For Ta2NbN3 (Pmc2_1), we look for the biaxial strain in the (100) plane at which the volume per atom comes to 11.74 Å³, allowing a deviation of 0.01 Å³. Each run uses PBE in VASP. Calculations are available only at the following settings: 0, +0.5, +1 and +1.5 %.

A first calculation at +0.5 % returns 11.64 Å³. So far the result is too low. We know that stretching a crystal usually gives it more volume. Following that, the next run uses +1.5 % and yields 11.83 Å³. Fitting a straight line to the last two results puts the target at roughly +1.03 %. Running at +1 %, the nearest setting, gives 11.73 Å³. With this result inside the tolerance, the search ends after three runs.